For Hf3Ti3Al2Ni (Amm2), we want the share of Hf replaced by Zr that gives a density of states near the Fermi level of 1.099 states/eV per atom within 0.004 states/eV per atom. Calculations with PBEsol in VASP settle this. We can run the calculations at 0, 33.3, 66.7 and 100 %, and at no other settings.

The first run, at 0 %, gives 1.019 states/eV per atom. An extreme setting was used first, and the result was too low. The remaining candidates all lie on one side of it. Next is 66.7 %, with a result of 1.072 states/eV per atom. The last step went the right way but not far enough, so we go further, to 100 %. It gives 1.100 states/eV per atom. This is within the tolerance, so the search ends here. An interpolation between the runs puts the exact value of 1.099 states/eV per atom at about 98.8 %.